Screening crystals that contain selenium for a chosen band gap

Calculations with HSE06 in PySCF 2.15.1, one candidate at a time, are to find which of 11 crystals that contain selenium has a band gap of 2.9 eV within 0.1 eV. Structural relaxation had been carried out separately, with PBEsol. The mean atomic mass of each candidate is already known and is listed below.

```
candidate      structure  mean atomic mass (u)
Zn2SeS             P-4m2                 60.45
Cd2HgTe2Se          P3m1                126.60
Hg2TeSe             P3m1                151.94
CdPbTeSe            P3m1                131.55
KInSe2            I4/mcm                 77.97
K2Se        antifluorite                 52.39
ZnCdSe2           P6_3mc                 83.93
Ge3TeSeS              Cm                 76.09
BaTiSe3             P3m1                 84.42
HgSe            wurtzite                139.78
Hg2SeS             P-4m2                128.05
```

The choice is guided by earlier results for crystals that contain selenium, in which the band gap is mostly smaller where the mean atomic mass is higher.

The calculation for ZnCdSe2, taken first, yields 1.4 eV.

This result is too low, so a crystal with a lower mean atomic mass is taken next: K2Se, with a mean atomic mass of 52.39 u. It gives 3.0 eV.

With this value inside the tolerance, the search is complete after two runs.